This memo records a search for the biaxial strain in the (001) plane at which Ga2FeTe4 (P-42m) reaches a mean nearest-neighbour distance of 2.6188 Å, give or take 0.0005 Å. All runs use PBE in VASP. Runs are available only at -1, 0, +1 and +2 %.

A first calculation at +2 % yields 2.6295 Å. It is known that stretching a crystal usually moves its atoms apart. The value I have is too high, so I stepped to 0 % on the appropriate side and obtained 2.6228 Å. A linear estimate from the last two points puts the target near -1.2 %. I ran the closest setting, -1 %, and got 2.6190 Å. The result is within tolerance of the target, so no further runs are needed. Total: three runs.

I list the runs here in the sequence in which I carried them out.

| strain (%) | mean nearest-neighbour distance (Å) |
|---|---|
| 2 | 2.6295 |
| 0 | 2.6228 |
| -1 | 2.6190 |